From 11 crystals that contain germanium, a crystal with a volume per atom of 25.850 Å³, within 0.500 Å³, was sought. Each candidate was calculated individually with LAK in VASP. Known values of the mean atomic mass for all candidates were as follows.

```
candidate          structure  mean atomic mass (u)
Si2Ge4SnPb               I-4                 84.07
ZrGeO3      cubic perovskite                 42.37
CsGeF3                   R3c                 52.51
Ni2Ru2SiGe              P4mm                 70.04
Si3Ge5SnPb                Cm                 77.33
MgGeP2                 I-42d                 39.72
KBaGeO3F               P-6m2                 45.15
Si5GeSn2                Cmm2                 56.31
Hf2SiGeO8               Imm2                 48.81
SiGe                    Pmma                 50.36
SiGe2               I4_1/amd                 57.78
```

Among crystals that contain germanium, earlier results showed that the volume per atom was mostly larger where the mean atomic mass was higher, and candidates were chosen accordingly. Starting with CsGeF3, we obtained 21.020 Å³. The value was below the target. A crystal with a higher mean atomic mass, Ni2Ru2SiGe at 70.04 u, was calculated next and yielded 13.255 Å³. With Ni2Ru2SiGe, the value departed from the target, contrary to the guide. Since the mean atomic mass was evidently not the only influence, more candidates were tried. As the last result was too low, the search moved to a higher mean atomic mass and took Si2Ge4SnPb (84.07 u), giving 26.616 Å³. The next candidate, Si3Ge5SnPb, was chosen for its lower mean atomic mass of 77.33 u, because the previous value was too high. It gave 25.664 Å³. The calculation for Si3Ge5SnPb gave 25.664 Å³, which met the target of 25.850 Å³.